We ask at which biaxial strain in the (001) plane the in-plane stress of ZrHfSn2S8 (C2/m) reaches 2.4 GPa, within 0.3 GPa. r2SCAN calculations in VASP 6.6.1 answer this. Calculations are available only at -2.4, -1.2, +1.2 and +2.4 %.

The search begins at +1.2 %, with a result of 1.2 GPa.

The value so far is too low. Since more stretching needs more tensile stress, the next run uses +2.4 %. It gives 2.3 GPa. This is within the tolerance of the target, so the search stops.